The target is a minimum direct gap of 0.653 eV for Ga2AsP (R3m), with a tolerance of 0.020 eV. The biaxial strain in the (0001) plane is varied between runs, each calculated with PBEsol in VASP. At settings other than -1, 0, +1 and +2 %, no runs could be done.

A first run is made at 0 %. It gives 0.955 eV.

As the value is too high and its dependence on the setting is not yet known, a second calculation is performed at +2 %. It yields 0.658 eV.

Since this value satisfies the tolerance, the search terminates after two runs.